Choice of the pressure for a wanted density in GaN (wurtzite)

The density of GaN (wurtzite) is to be brought to 6.048 g/cm³, within 0.020 g/cm³. The required pressure is found by runs with PBE, done in Quantum ESPRESSO. Runs are possible only at 0, 4, 8 and 12 GPa.

The first run is made at 0 GPa. It gives 5.910 g/cm³. 8 GPa is chosen next. The reason is that the current value is too low and pressure raises the density. The run at 8 GPa gives 6.163 g/cm³.

The last two runs are joined by a straight line. It meets the target at about 4.4 GPa. At 4 GPa, the nearest setting, 6.040 g/cm³ is found. With this, the tolerance is met after three runs. No further runs are made.

All runs described above are listed below in the order in which they were made.

```
pressure (GPa)  density (g/cm³)
0                         5.910
8                         6.163
4                         6.040
```